In this section, 11 crystals of space group R-3m that contain sulfur were searched for one with a minimum direct gap of 3.34 eV to within 0.10 eV. The runs were made one after another with r2SCAN in VASP. All structures used here had first been relaxed with PBEsol. The values of the mean atomic mass, known in advance for each candidate, are collected below.

```
candidate  mean atomic mass (u)
TiSn3S8                   55.04
NaInS2                    50.48
SrCa4S5                   40.82
InAgS2                    71.70
CdPbS2                    95.93
HfSn3S8                   65.92
LuSF                      75.34
Pb2SeS                   131.36
SnPb4S5                  110.78
CdPb3S4                  107.78
Pb4SeS3                  125.49
```

For crystals of space group R-3m that contain sulfur, earlier work had found that the minimum direct gap tended to be smaller when the mean atomic mass was higher. This served as a guide in choosing candidates. A first calculation, for HfSn3S8, gave a minimum direct gap of 1.11 eV. The value lay below the target. The next candidate therefore had a lower mean atomic mass: SrCa4S5, with 40.82 u, which gave 3.48 eV. A straight line through the last two results put the target at a mean atomic mass of about 42.30 u. Of the candidates left, NaInS2 came nearest, at 50.48 u, and it gave 2.56 eV. After three runs, the search was brought to a close with no crystal found. The results gathered up to that point, read according to the guiding rule, placed the mean atomic mass of the sought crystal between 40.82 u and 50.48 u. No remaining candidate had a value in that interval, and the closest result had been 3.48 eV for SrCa4S5.